# Choosing the biaxial strain in the (001) plane that gives Si2GeN4 (Cc) a wanted strain normal to the plane

The task is to find the biaxial strain in the (001) plane that gives Si2GeN4 (Cc) a strain normal to the plane of -1.250 %. The result may differ from the target by 0.100 %. Each run uses PET-OMAD-S in UPET 0.3.1. The only settings that can be computed are -2, -1, +1 and +2 %.

At -1 %, the first run gives 0.588 %. At this point the value is too high. The relevant fact is that a crystal that is stretched in a plane usually gets thinner across it. This points to +2 % as the next setting. The run gives -1.236 %. This value is close enough to -1.250 %. The search ends after two runs.